A target volume per atom for TiPtSi2 (P2_1/m): search over the biaxial strain in the (001) plane

The volume per atom of TiPtSi2 (P2_1/m) is to be brought to 15.43 Å³, within 0.02 Å³. The required biaxial strain in the (001) plane is found by runs with PBEsol, done in VASP. No settings other than 0, +0.75, +1.5 and +2.25 % can be used for the runs.

At +1.5 %, a first value of 15.55 Å³ is obtained. The present value is too high. The side to search is set by a known relation: stretching a crystal usually gives it more volume. Accordingly 0 % is used. It yields 15.31 Å³. The last two runs are joined by a straight line. It meets the target at about +0.75 %. At +0.75 %, the nearest setting, 15.43 Å³ is found. The target of 15.43 Å³ is therefore reached within the tolerance. The search stops here.